The volume per atom of TiSnPb2O6 (Fm-3m) as a function of biaxial strain in the (001) plane: locating the target

We want the biaxial strain in the (001) plane at which the volume per atom of TiSnPb2O6 (Fm-3m) comes to 13.02 Å³, give or take 0.02 Å³, and we are finding it with PBEsol in VASP 6.6.1. The available settings are 0, +0.75, +1.5 and +2.25 %, and nothing in between can be run.

At 0 %, the starting point, the result is 12.78 Å³. So far the result is too low. Since stretching a crystal usually gives it more volume, we moved to +1.5 % next, and that gave 13.02 Å³. The target is reached at +1.5 %, with a result of 13.02 Å³. In all, the search needed two runs.